## Searching single layers for a given electron affinity

Here we look for a crystal among 8 single layers with an electron affinity of 4.06 eV, within 0.03 eV, calculating the electron affinity with PBE+D4 in CP2K candidate by candidate. The crystal structures were relaxed with PBE before these calculations.

For each candidate, the band gap is known from earlier calculations:

| candidate | band gap (eV) |
|---|---|
| InTe | 1.33 |
| InS | 1.65 |
| MgI2 | 3.68 |
| CdI2 | 2.56 |
| MgCd3I8 | 2.50 |
| Mg3CdI8 | 2.59 |
| MgCdI4 | 2.42 |
| InSe | 1.39 |

As a guide, earlier results show that single layers with a larger band gap mostly have a smaller electron affinity.

1. The search starts with InSe, which gives 4.56 eV.
2. To bring the value down, a crystal with a larger band gap is needed. MgCdI4, with a band gap of 2.42 eV, gives 4.09 eV.

The result falls within the tolerance, so this crystal is the answer and no more candidates need checking.